# CaMoO3 (Cmcm): reaching a target mean nearest-neighbour distance by varying the biaxial strain in the (001) plane

The task is to find the biaxial strain in the (001) plane at which CaMoO3 (Cmcm) has a mean nearest-neighbour distance of 2.079 Å. A deviation of 0.001 Å is allowed. Each run uses PBEsol in VASP 6.6.1. The calculations can be done only at -4.5, -3, -1.5 and 0 %.

At −3 %, the first run gives 2.062 Å. Our value is too low. It is known that stretching a crystal usually moves its atoms apart. This points to 0 % as the next setting. With 0 %, the value is 2.079 Å. The value lies within the tolerance. We stop after two runs.